Target: a lattice parameter c of 22.35 Å for Rh3Mo2 (P-3m1), to within 0.02 Å, by varying the pressure. Calculations were done with PBEsol in VASP. The settings open to us are limited to 0, 5, 10, 15 and 20 GPa.

A first calculation at 0 GPa yields 22.49 Å. The current value is too high. As pressure usually shortens the lattice parameters, 5 GPa is the sensible next step, and it gives 22.35 Å. That meets the tolerance, and the search finishes after two runs.